**Cadmium vacancies screened for a target defect formation energy**

There are 11 cadmium vacancies to choose from. The aim is a defect formation energy of 2.97 eV, within 0.06 eV. Candidates are calculated one after the other with PET-OMat-S+D3(BJ) in UPET 0.3.1.

The maximum shift of a host atom of each candidate is known from earlier calculations. The values are listed below.

```
candidate,crystal structure,defect,max. shift of a host atom (Å)
ZnCd3S4,P3m1,"Cd vacancy (site 2 of 3), −2.4% biaxial strain in the (0001) plane, cell of 31 atoms",0.29
Cd6TeSe2S3,Cm,"Cd vacancy (site 5 of 6), cell of 35 atoms",0.26
Cd3HgTe2Se2,P3m1,"Cd vacancy (site 3 of 3), cell of 31 atoms",0.39
MnCdS2,R3m,"Cd vacancy, cell of 27 atoms",0.25
Ga2CdSe4,I-4,"Cd vacancy, +3% biaxial strain in the (001) plane, cell of 34 atoms",0.35
Cd5HgS6,Cm,"Cd vacancy (site 1 of 5), cell of 23 atoms",0.19
Cd8Te6SeS,Pmm2,"Cd vacancy (next to 2 Se and 2 Te), cell of 31 atoms",0.44
MgZn2CdS4,P3m1,"Cd vacancy, cell of 31 atoms",0.20
MgCd4Te4S,Cm,"Cd vacancy (site 4 of 4), cell of 29 atoms",0.44
MgZnCdO3,P3m1,"Cd vacancy (site 1 of 2), cell of 35 atoms",0.25
CdGeAs2,I-42d,"Cd vacancy, cell of 31 atoms",0.43
```

Earlier results suggest a rule that holds for cadmium vacancies. Where the maximum shift of a host atom is larger, the defect formation energy is mostly lower. We follow this rule in choosing candidates.

The search starts with the Cd vacancy in Cd8Te6SeS, which gives 2.29 eV. Too low. We move to a smaller maximum shift of a host atom and select the Cd vacancy in Ga2CdSe4, with 0.35 Å. There the value is 2.88 eV. This is too low. The next candidate should have a smaller maximum shift of a host atom. We take the Cd vacancy in ZnCd3S4, with a maximum shift of a host atom of 0.29 Å. It gives 3.01 eV. The search is complete after three runs. This is the crystal sought.